We seek the biaxial strain in the (001) plane at which Sr2TiSnO6 (Fm-3m) has a density of 5.599 g/cm³, to within 0.020 g/cm³, and determine it with PBEsol calculations in VASP 6.6.1. Calculations are available only at the following settings: -2, -1, 0, +1 and +2 %.

At 0 %, the starting point, the result is 5.764 g/cm³. The value so far is too high. Since stretching a crystal usually lowers its density, the next setting lies on the side that corrects this, and it is +2 %. It gives 5.603 g/cm³. That is within the tolerance, and the search stops here.